# Adjustment of biaxial strain in the (001) plane to reach the required mean nearest-neighbour distance of Al4SbAs3 (P-43m)

The objective was a mean nearest-neighbour distance of 2.545 Å (tolerance 0.001 Å) for Al4SbAs3 (P-43m), adjusted through the biaxial strain in the (001) plane. Runs were done in CP2K with PBE. The calculations could be set up at 0, +0.75, +1.5 and +2.25 % and at no other settings.

At 0 %, the initial run yielded 2.525 Å. The last result was too low. The next setting, +1.5 %, was chosen on the side indicated by the fact that stretching a crystal usually moves its atoms apart. It gave 2.538 Å. The last two runs, joined by a straight line, indicated about +2.31 %. At +2.25 %, the closest available, the result was 2.545 Å. The result met the target of 2.545 Å within the tolerance, so no further runs were made.